Identifying a crystal with a given minimum direct gap among crystals of three elements

To determine which of 12 crystals of three elements has a minimum direct gap of 1.191 eV (tolerance 0.100 eV), successive r2SCAN calculations were performed in VASP, one candidate at a time. The table below gives the volume per atom of every candidate as known from previous calculations.

| candidate | volume per atom (Å³) |
|---|---|
| Al2CO (R-3m) | 9.873 |
| Cd5Te3Se2 (Cm) | 32.576 |
| Al2GaN3 (P3m1) | 10.750 |
| Mg4Cl5F3 (P-43m) | 16.902 |
| Mg3ZnO4 (Pm-3m) | 9.387 |
| NaNbN2 (R-3m) | 11.874 |
| Al7InN8 (P-3m1) | 9.022 |
| Sc5InN6 (P-6m2) | 13.710 |
| Al4SbAs3 (P3m1) | 24.451 |
| ScGa3O6 (Cm) | 10.639 |
| GaHO2 (R-3m) | 7.824 |
| Ga5As4P (Imm2) | 22.216 |

For crystals of three elements, previous calculations indicate that those with a larger volume per atom mostly have a smaller minimum direct gap, and the next candidate was chosen on this basis.

The initial candidate was NaNbN2, whose minimum direct gap came out at 1.592 eV. The result lies above the target. The next candidate, Sc5InN6, has a larger volume per atom (13.710 Å³) and gave 1.768 eV. Against expectation, Sc5InN6 took the value further from the target. The volume per atom therefore does not determine the outcome on its own, and the search proceeded. With the result above the target, the search moved to Mg4Cl5F3, whose volume per atom is larger at 16.902 Å³, and obtained 4.286 eV. Contrary to the rule of thumb, the value for Mg4Cl5F3 lies further from the target, so the volume per atom is not all that matters. The search was continued. To lower the value, a candidate with a larger volume per atom was selected. Cd5Te3Se2, with 32.576 Å³, gave 0.960 eV. Since the value was too low, Al4SbAs3 was calculated next, its volume per atom of 24.451 Å³ being smaller. The result was 1.030 eV. The result lies below the target. The next candidate, Ga5As4P, has a smaller volume per atom (22.216 Å³) and gave 1.177 eV. As the value lies within the tolerance, this is the crystal sought, found after six runs.